### Finding the pressure that gives LuNiSb (half-Heusler) a target lattice parameter a

At which pressure does the lattice parameter a of LuNiSb (half-Heusler) come to 6.177 Å, within 0.007 Å? To answer this, PBEsol calculations are run in CP2K 2026.2 at several settings. Calculations are possible at 0, 2, 4 and 8 GPa. Settings in between these values are not covered.

Starting at 0 GPa, the calculation returns 6.217 Å. The next setting follows from the fact that pressure usually shortens the lattice parameters. Since the value so far is too high, the run is made at 4 GPa, and the result is 6.145 Å. The last two results define a straight line that reaches the target at about 2.2 GPa. Since the closest setting available is 2 GPa, the next run uses it and gives 6.180 Å. This result is within the tolerance, so the search ends here.

For reference, the following table gives each run in sequence, as it was performed.

| pressure (GPa) | a (Å) |
|---|---|
| 0 | 6.217 |
| 4 | 6.145 |
| 2 | 6.180 |